Calculations with PBEsol in VASP are run on 8 films that contain nickel, one after the other, until one has a work function of 5.09 eV within 0.03 eV.

The mean nearest-neighbour distance of each candidate is known from earlier calculations:

| candidate | crystal structure | film | mean nearest-neighbour distance (Å) |
|---|---|---|---|
| Al3Ni2Cu(010) | Cmmm | 6.1 Å | 2.46 |
| TiAlCoNi(110) | P4mm | 6.2 Å | 2.43 |
| NiPtSiGe(110) | P4mm | 9.4 Å | 2.40 |
| TiNiO3(0001) | R-3 | 13.6 Å | 1.88 |
| NiSi(100) | Pnma | 15.3 Å | 2.26 |
| HfCoNiSi2(010) | C2/m | 3.7 Å | 2.28 |
| AlNi(10-10) | R-3m | 6.2 Å | 2.41 |
| DyNiSb(110) | half-Heusler | 4.4 Å | 2.53 |

For films that contain nickel, a larger mean nearest-neighbour distance mostly goes with a smaller work function. The choice of candidate follows this.

1. The first candidate is HfCoNiSi2(010). Its work function comes out at 4.64 eV.
2. The result falls short of the target. We move to NiSi(100), with a smaller mean nearest-neighbour distance of 2.26 Å, and get 4.85 eV.
3. This is too low. A crystal with a smaller mean nearest-neighbour distance is next: TiNiO3(0001), with 1.88 Å. It gives 6.79 eV.

The search ends without a match. Based on the results so far and the search rule, the wanted crystal should have a mean nearest-neighbour distance between 1.88 Å and 2.26 Å. No untried candidate falls in that range. The closest result was for NiSi(100), at 4.85 eV.